### Selecting among crystals that contain aluminium by their formation energies

Which of 14 crystals that contain aluminium reaches a formation energy of -1.9678 eV/atom within 0.0800 eV/atom? I address this with PBE calculations in GPAW, one candidate after another.

For each candidate, earlier calculations provide the volume per atom, which I list below.

| candidate | structure | volume per atom (Å³) |
|---|---|---|
| AlCuPt2 | I-4m2 | 14.426 |
| AlW | P4/mmm | 15.546 |
| Li3Al | I4/mmm | 17.026 |
| Ti3Ta3Al2C4 | P-3m1 | 13.107 |
| SrTiAl2O6 | P4/mmm | 10.181 |
| AlIn3N4 | P-43m | 14.468 |
| TiAl2Ni | P3m1 | 14.754 |
| AlGaBi2 | P3m1 | 33.281 |
| Al3PtRh2 | Cmmm | 14.028 |
| Li2AlPb | P4/mmm | 19.226 |
| YAl3P2N2 | Cm | 16.730 |
| Ga3AlN4 | P3m1 | 11.808 |
| AlCu2Rh | P4/mmm | 13.016 |
| Ba2AlPSe6 | P4/mmm | 25.899 |

Among crystals that contain aluminium, a larger volume per atom has mostly gone with a higher formation energy in earlier results, and I rely on this to choose among the candidates.

I begin with AlW and find a formation energy of 0.0984 eV/atom. With the result above the target, I move to SrTiAl2O6, whose volume per atom of 10.181 Å³ is smaller. The calculation gives -2.5529 eV/atom. A linear estimate from the last two points gives a volume per atom of about 11.365 Å³. I therefore calculate Ga3AlN4, with 11.808 Å³ the closest remaining, and get -0.6285 eV/atom. For a target of -1.9678 eV/atom, the results so far narrow the expected volume per atom to the interval from 10.181 Å³ to 11.808 Å³. None of the untried candidates lies within this interval, and the search therefore ends without a hit. The best result, obtained for SrTiAl2O6, was -2.5529 eV/atom.